# Target minimum direct gap for Pt2Sn2SeS7 (Cm): scan of strain along [010] under uniaxial stress

Sought: the strain along [010] under uniaxial stress at which Pt2Sn2SeS7 (Cm) has a minimum direct gap of 1.086 eV, within 0.009 eV. Calculations with PBE in GPAW. The available settings are limited to -3, -2, -1 and 0 %.

At −1 % the value is 1.027 eV. Too low, direction unknown from one run. Second run at −3 % gives 0.898 eV. A straight line through the last two results points to about −0.1 %. The nearest setting, 0 %, gives 1.084 eV. The search is complete after three runs, as this result lies within tolerance.